Target: a band gap of 1.87 eV (tolerance 0.08 eV) for CsPbCl3 (cubic perovskite), adjusted through the pressure. Method: LDA, the unnamed code. Calculations are available only at -2, -1, 0, 0.3, 0.7, 1.5, 3, 5, 7.5 and 10 GPa.

Starting at 0 GPa, the calculation gives 1.53 eV. This is below the target. A single run does not show which direction to take, so a second run was made at 1.5 GPa, giving 1.29 eV.

The last two results, connected by a straight line, meet the target at about -2.13 GPa. At -2 GPa, the closest available setting, the result is 1.89 eV. This is within the tolerance, and the search ends after three runs.